The target was a band gap of 4.463 eV, with a tolerance of 0.200 eV, and the candidates were 13 crystals that contain oxygen. Each run used PBE+D4 in CP2K and covered a single candidate. We took the crystal structures as previously relaxed with PBE.

We already had the mean atomic mass for all candidates, as shown in the table.

```
candidate           mean atomic mass (u)
AgAsO3 (C2/c)                         46
NaAuO2 (C2/m)                         63
MgZn5O6 (P31m)                        37
Ca2GaAuO4 (P4/mmm)                    51
InBiTeO2 (I4mm)                       97
In2O3 (Ia-3)                          56
SiO2 (P6_3/mmc)                       20
Hg3Cl2O2 (P2_1/c)                    101
NaLi7O4 (P-43m)                       11
InBiSeO2 (I4mm)                       87
ZnCdO2 (P-4m2)                        52
GaCuO2 (Cmmm)                         41
MgZn2CdO4 (Cm)                        41
```

Earlier data on crystals that contain oxygen showed a higher mean atomic mass mostly paired with a smaller band gap. The next candidate was chosen with this in mind.

For the first candidate, MgZn5O6, the calculation gave 1.072 eV. Since the value was below the target, the search moved to a lower mean atomic mass with NaLi7O4, at 11 u, which gave 4.385 eV. With the value inside the tolerance around the target of 4.463 eV, this crystal was the answer, found after two runs.